# A crystal with a set minimum direct gap among crystals that contain zinc

The task is to find a crystal with a minimum direct gap of 1.7 eV, within 0.1 eV, among 11 crystals that contain zinc. Calculations run one by one with mBJ in VASP. Structures come from an earlier relaxation with PBEsol. The table lists the mean atomic mass of all candidates, known beforehand.

```json
[
  {"candidate": "LiZnPTe4", "structure": "I-4", "mean atomic mass (u)": 87.67},
  {"candidate": "ZnBeTeSe", "structure": "P3m1", "mean atomic mass (u)": 70.24},
  {"candidate": "ZnBe2Cd3O6", "structure": "P1", "mean atomic mass (u)": 43.05},
  {"candidate": "MgZn3Se2S2", "structure": "Cm", "mean atomic mass (u)": 55.31},
  {"candidate": "MgZnPbS3", "structure": "P3m1", "mean atomic mass (u)": 65.51},
  {"candidate": "Zn3TeSeS", "structure": "P3m1", "mean atomic mass (u)": 72.46},
  {"candidate": "ZnCdSeS", "structure": "P3m1", "mean atomic mass (u)": 72.21},
  {"candidate": "Zn6Cd2SeS7", "structure": "Cm", "mean atomic mass (u)": 57.53},
  {"candidate": "ScZn2Al3O8", "structure": "R-3m", "mean atomic mass (u)": 27.48},
  {"candidate": "ZnSi2SnO7", "structure": "C2", "mean atomic mass (u)": 32.02},
  {"candidate": "Mg6ZnS7", "structure": "R-3m", "mean atomic mass (u)": 31.12}
]
```

Earlier results for crystals that contain zinc show a trend. Those with a higher mean atomic mass mostly have a smaller minimum direct gap. This guides the choice of the next candidate.

First: ZnBeTeSe. Result: 2.6 eV.

Too high. So the next pick has a higher mean atomic mass. LiZnPTe4, with 87.67 u, gives 1.4 eV.

The value is too low, so the search moves to a lower mean atomic mass. Zn3TeSeS has 72.46 u, and its result is 1.7 eV.

The target was 1.7 eV. This crystal meets it. No further candidates are needed.